Tuning the strain normal to the plane of Sr3Ru2Br2O5 (I4/mmm) through the biaxial strain in the (001) plane

The strain normal to the plane of Sr3Ru2Br2O5 (I4/mmm) should come to -6.2 %, within 0.7 %. I searched for the biaxial strain in the (001) plane that does this, using PET-OMAD-S in UPET. Keep in mind that the settings are limited to -3, -1.5, +1.5 and +3 %.

I started at -1.5 %. That gave 5.3 %.

So far the value is too high. Since a crystal that is stretched in a plane usually gets thinner across it, the next setting should be +3 %. It gives -6.1 %. This lies within the tolerance of the target. The search took two runs.